For TiSi (Cmmm), the biaxial strain in the (100) plane is sought at which the density equals 4.23 g/cm³ within a tolerance of 0.01 g/cm³. The calculations are done with PET-OMat-S in UPET. A run may be performed at each of the settings 0, +1, +2 and +3 %, but at no other setting.

The search begins at 0 %, where the result is 4.31 g/cm³.

It is known that stretching a crystal usually lowers its density. As the value so far is too high, the next setting lies on the side this indicates, and the run at +1 % gives 4.27 g/cm³.

A straight line through the last two runs reaches the target at about +2.0 %. The nearest available setting is +2 %, which gives 4.23 g/cm³.

This is within the tolerance, and the search ends here.